The question here is at which biaxial strain in the (001) plane the band gap of ZnSe (P4/nmm) comes within 0.030 eV of 2.375 eV. I answered it with HSE06+D3(BJ) calculations in the unnamed code. For the structures I relied on a prior relaxation with PBE+D3(BJ). Calculations are possible at -3, -1.5, 0, +1.5 and +3 % only, and at no other setting.

The first run, at 0 %, gives 2.602 eV. Too high, but from one run alone I could not tell which way to move. A second run at -1.5 % gives 2.624 eV. Wrong direction. On the other side, at +3 %, the result is 2.129 eV. With the target between the values at 0 % and +3 %, I chose +1.5 % for the next run. It gives 2.373 eV. That is close enough to 2.375 eV. The search ends at +1.5 %, with 2.373 eV. An interpolation between the runs gives about +1.49 % for exactly 2.375 eV.

The runs described above are listed below in chronological order.

| strain (%) | band gap (eV) |
|---|---|
| 0 | 2.602 |
| -1.5 | 2.624 |
| 3 | 2.129 |
| 1.5 | 2.373 |